Finding the biaxial strain in the (0001) plane that gives Sn4Se3S5 (P3m1) the wanted volume per atom

The question here is at which biaxial strain in the (0001) plane the volume per atom of Sn4Se3S5 (P3m1) reaches 23.7 Å³, within 0.1 Å³. We answer it with PBE+D3(BJ) calculations in VASP 6.6.1. The available settings are 0, +1, +2 and +3 %, and no others can be run.

The first run, at +2 %, gives 24.3 Å³.
We know that stretching a crystal usually gives it more volume. With the current value too high, that points toward +1 %, which comes out at 24.0 Å³.
The last two runs, joined by a straight line, point to about 0.0 %. So we take 0 %, the closest available setting, which gives 23.7 Å³.
With that, the result is inside the tolerance and no further runs are needed.